## Which of the films that contain chlorine has the wanted minimum direct gap

We seek, among 13 films that contain chlorine, one with a minimum direct gap of 1.246 eV (tolerance 0.100 eV). Candidates are calculated one by one with PBEsol in GPAW 26.7.0.

We begin with the mean nearest-neighbour distance of each candidate, known from earlier calculations.

| candidate | crystal structure | film | mean nearest-neighbour distance (Å) |
|---|---|---|---|
| AgCl(001) | rock salt | 16.3 Å | 2.706 |
| CsAgCl2(001) | Cmcm | 5.5 Å | 2.729 |
| CuAgBrCl(11-20) | P3m1 | 6.0 Å | 2.371 |
| Cd2PCl(11-20) | R3m | 6.5 Å | 2.446 |
| CdBiS2Cl(001) | Pnma | 6.3 Å | 2.594 |
| CuCl(10-10) | wurtzite | 9.7 Å | 2.261 |
| CsRbCl2(110) | P4/mmm | 10.1 Å | 3.301 |
| CsICl2(10-10) | R-3m | 3.6 Å | 2.732 |
| ZnCdNCl(11-20) | R3m | 5.2 Å | 2.059 |
| RbK5Cl6(010) | C2/m | 6.7 Å | 3.088 |
| CaCl2(010) | Pnnm | 9.6 Å | 2.672 |
| K5Br2Cl3(100) | Immm | 4.5 Å | 2.978 |
| Na3Li3I2Cl4(110) | P2/m | 10.4 Å | 2.490 |

We are guided by earlier results for films that contain chlorine: where the mean nearest-neighbour distance is larger, the minimum direct gap is mostly larger as well. We begin with CsRbCl2(110), which gives 4.612 eV. Since the value exceeds the target, we choose a smaller mean nearest-neighbour distance: Na3Li3I2Cl4(110) (2.490 Å), which gives 3.305 eV. Too high. We therefore take ZnCdNCl(11-20), whose mean nearest-neighbour distance is smaller (2.059 Å), and obtain 0.974 eV. Too low. We therefore take CuAgBrCl(11-20), whose mean nearest-neighbour distance is larger (2.371 Å), and obtain 1.516 eV. From the last two results, a straight line places the target at about 2.216 Å in mean nearest-neighbour distance. We take CuCl(10-10) (2.261 Å) and obtain 1.237 eV. The result agrees with the target of 1.246 eV within the tolerance, so this is the crystal sought.